We have been determining, by calculation with MACE-MPA-0 in MACE, which pressure gives TiMoN2 (P-3m1) a lattice parameter c of 5.4658 Å to within 0.0030 Å. The calculations could only be carried out at 0, 5, 10 and 15 GPa, so the answer has to be read from these settings.

Our starting point was 10 GPa, where the calculation gave 5.4822 Å.

The value obtained so far was too high, and since pressure usually shortens the lattice parameters, the search moved to 15 GPa, which gave 5.4657 Å. That is close enough to the target of 5.4658 Å, and no further runs were needed.